Which of 12 crystals that contain tin has a Fermi velocity of 7.3 ×10⁵ m/s, within 0.3 ×10⁵ m/s? We calculated the Fermi velocity one candidate at a time with PBE in SIESTA. The crystal structures had been relaxed beforehand with PBEsol.

Below, each candidate is shown with its known mean atomic mass.

```json
[
  {"candidate": "FeRu2Sn", "structure": "Heusler", "mean atomic mass (u)": 94.2},
  {"candidate": "SnPb", "structure": "R-3m", "mean atomic mass (u)": 163.0},
  {"candidate": "Mn3Sn", "structure": "I4/mmm", "mean atomic mass (u)": 70.9},
  {"candidate": "TiCo2Sn", "structure": "Heusler", "mean atomic mass (u)": 71.1},
  {"candidate": "Ge2SnAs", "structure": "Pmm2", "mean atomic mass (u)": 84.7},
  {"candidate": "CuAu2Sn", "structure": "P4mm", "mean atomic mass (u)": 144.0},
  {"candidate": "AlGe2Sn", "structure": "Pmm2", "mean atomic mass (u)": 72.7},
  {"candidate": "GeSnPbC", "structure": "P3m1", "mean atomic mass (u)": 102.6},
  {"candidate": "GeSn", "structure": "NiAs type", "mean atomic mass (u)": 95.7},
  {"candidate": "NbGe2Sn", "structure": "Pmm2", "mean atomic mass (u)": 89.2},
  {"candidate": "Ni2MoSn", "structure": "Heusler", "mean atomic mass (u)": 83.0},
  {"candidate": "AuPdSn2", "structure": "P-3m1", "mean atomic mass (u)": 135.2}
]
```

The choice is guided by earlier results for crystals that contain tin, in which a higher mean atomic mass mostly came with a higher Fermi velocity.

We started with CuAu2Sn, which gives 9.8 ×10⁵ m/s. Too high, so a lower mean atomic mass was needed next. AuPdSn2, with a mean atomic mass of 135.2 u, yields 10.3 ×10⁵ m/s. The outcome for AuPdSn2 runs against the rule of thumb, showing that the mean atomic mass does not account for everything. The search continued. Since the result is too high, we chose GeSnPbC, whose mean atomic mass is lower at 102.6 u, and obtained 7.3 ×10⁵ m/s. The result falls within the tolerance, so this is the crystal the search was looking for.